You wanted to know which of the 14 crystals that contain sulfur has a minimum direct gap of 3.25 eV, within 0.10 eV. Since the minimum direct gap has to be calculated for one candidate at a time, I ran them one after another with PBEsol in GPAW 26.7.0. I should add that the structures used here had already been relaxed with r2SCAN. Below is a table of the candidates with their mean atomic mass, known in advance.

| candidate | mean atomic mass (u) |
|---|---|
| Sc2BeP2S (P-6m2) | 32.2 |
| MgS (wurtzite) | 28.2 |
| CsCSN (Pnma) | 47.7 |
| Na3AsS4 (I-42m) | 34.0 |
| SiS2 (I-42d) | 30.7 |
| Zn2CdS3 (Cmc2_1) | 56.6 |
| Pb4Se3S (Pmmm) | 137.2 |
| MgCd3S4 (I-42m) | 61.2 |
| ZnHgS2 (P6_3mc) | 82.5 |
| HfTiS4 (P-4m2) | 59.1 |
| In2Ag2SeS3 (C2) | 77.6 |
| Sr2SnS4 (Ama2) | 60.3 |
| PtS (P4_2/mmc) | 113.6 |
| Pb6Te2SeS3 (C2/m) | 139.5 |

For crystals that contain sulfur, earlier results show the mean atomic mass and minimum direct gap mostly move in opposite directions: where the mean atomic mass is higher, the minimum direct gap is mostly smaller. That guided the choice.

The first candidate was MgCd3S4, with a minimum direct gap of 1.49 eV.

Since the result was below the target, I moved to MgS, with a lower mean atomic mass of 28.2 u, and got 3.21 eV.

That makes this crystal the one being looked for, and the search stops here.